At what pressure does the lattice parameter a of BaSn2AsP (P4mm) reach 5.001 Å, to within 0.009 Å? We answer this with calculations using PBEsol in VASP. Only the settings 0, 1.5, 3 and 6 GPa are open to calculation, and no values in between can be tried.

The first run, at 1.5 GPa, gives 5.051 Å. So far the value is too high. Physics gives a clear hint here: pressure usually shortens the lattice parameters. Following that hint, we move to 6 GPa and obtain 4.920 Å. Drawing a straight line through the last two results, we expect the target at roughly 3.2 GPa. We run at 3 GPa, the closest available setting, and obtain 5.002 Å. The search is finished, since this value is close enough to 5.001 Å. It took three runs.